Screening of crystals of space group Immm by formation energy

The task is to identify which of 12 crystals of space group Immm reaches a formation energy of -2.77 eV/atom within 0.10 eV/atom. Calculations with PBE in VASP 6.6.1 treat one candidate at a time.

For each candidate, the mean nearest-neighbour distance is known from earlier calculations and is given below.

```
candidate  mean nearest-neighbour distance (Å)
Hf2SiSnO8                                1.924
Ti2CrN3                                  2.080
K3BrCl2                                  3.200
Na2CuO2                                  2.132
Ag2PdO2                                  2.150
Li4AgCl5                                 2.562
Ta2AlGe                                  2.708
Pt2Rh                                    2.756
W2MoSi6                                  2.608
HfTi3O8                                  1.975
Al2InN3                                  2.059
Mg2HgO3                                  2.125
```

The choice of candidates is guided by earlier results for crystals of space group Immm, in which a larger mean nearest-neighbour distance mostly coincides with a higher formation energy.

First, Al2InN3 is calculated, giving a formation energy of -0.54 eV/atom. Because the result is too high, Hf2SiSnO8 is calculated next. Its mean nearest-neighbour distance of 1.924 Å is smaller, and it yields -2.74 eV/atom. With this result the search for a crystal matching -2.77 eV/atom is complete.